The lattice parameter a of Nb2Al3Cu (P6_3/mmc) should come to 5.1393 Å, within 0.0010 Å. Calculations in the unnamed code with r2SCAN+SOC show at which share of Cu replaced by Pd this happens. Runs are possible only at 0, 8.33, 16.67 and 25 %.

At 25 %, the first result is 5.1476 Å.

The first run uses the setting at one end of the range and gives a value that is too high. Only settings on one side remain, so 16.67 % comes next. It gives 5.1399 Å.

This meets the target of 5.1393 Å within the tolerance, and the search stops.